We search for the biaxial strain in the (0001) plane that brings the volume per atom of MnSnO3 (R-3) to 12.09 Å³ ± 0.03 Å³. All runs use PBEsol in Quantum ESPRESSO. Only the settings -3, -1.5, 0, +1.5 and +3 % can be used.

At 0 %, the first run gives 11.94 Å³. The last result is too low, and stretching a crystal usually gives it more volume. The next setting is +3 %. It yields 12.26 Å³.

Drawing a straight line through the last two results gives about +1.4 %. At +1.5 %, the nearest setting, the result is 12.10 Å³. This lies within the tolerance. The search stops here, after three runs.